Sought is the share of Si replaced by Sn at which Si (diamond) has a volume per atom of 35.2 Å³, within 0.8 Å³. Calculations with PBEsol in SIESTA 5.4.2 are used. Only 0, 37.5, 62.5, 87.5 and 100 % are supported as settings for new runs.

Starting at 87.5 %, the result is 33.2 Å³. Since the result is too low and one run does not show the direction, 100 % is tried next. The result is 35.4 Å³. With this, 35.2 Å³ is matched within the tolerance after two runs, and the search is closed. From interpolation between the runs, about 98.9 % would give exactly 35.2 Å³.